Search for a given Debye temperature among crystals of two elements

Among 11 crystals of two elements, one with a Debye temperature of 468 K, within 10 K, was sought. Candidates were calculated one after another with MACE-MPA-0, using MACE.

The following table gives the known mean atomic mass of each candidate.

```
candidate           mean atomic mass (u)
CoCu3 (Imm2)                          62
Mo3Ge (Pm-3n)                         90
MnCo (CsCl type)                      57
AgPb3 (Cu3Au type)                   182
NbMo2 (Fmmm)                          95
Ag3Pd (Cu3Au type)                   108
Fe3As (Cu3Au type)                    61
Co4Rh (I4/mmm)                        68
TiMo3 (R-3m)                          84
Fe3Au (Cu3Au type)                    91
IrMo (R-3m)                          144
```

The choice of candidates followed earlier results for crystals of two elements, in which a higher mean atomic mass mostly came with a lower Debye temperature. MnCo was calculated first. Its Debye temperature was 528 K. To bring the value down, TiMo3 was calculated next, its mean atomic mass being 84 u and thus higher. The result was 414 K. From the last two results, a straight line gave a mean atomic mass of about 71 u for the target. Co4Rh, at 68 u, was the nearest remaining crystal and gave 481 K. After three runs, the search ended without a match. The results so far and the rule that guided the search placed the mean atomic mass of the wanted crystal between 68 u and 84 u, but none of the untried candidates fell in that range. The closest result was that of Co4Rh, at 481 K.